Here we search for the biaxial strain in the (010) plane that brings the minimum direct gap of W3MoSe8 (Pmm2) to 0.952 eV, to within 0.009 eV. Each trial is a calculation with PBE+D3(BJ) in GPAW 26.7.0. Only -1.5, -0.75, 0, +0.75 and +1.5 % are available as settings for the runs, and any answer must be chosen from among them.

The first run is made at 0 % and gives a value of 1.048 eV.

So far the result is too high. With only one point we do not know which way the setting should move, so a second run at +0.75 % follows, giving 1.097 eV.

A straight line through the last two runs reaches the target at about -1.47 %. The nearest setting available is -1.5 %, and it gives 0.953 eV.

This is close enough to 0.952 eV to count as a match, so no further runs are needed. In total we made three runs.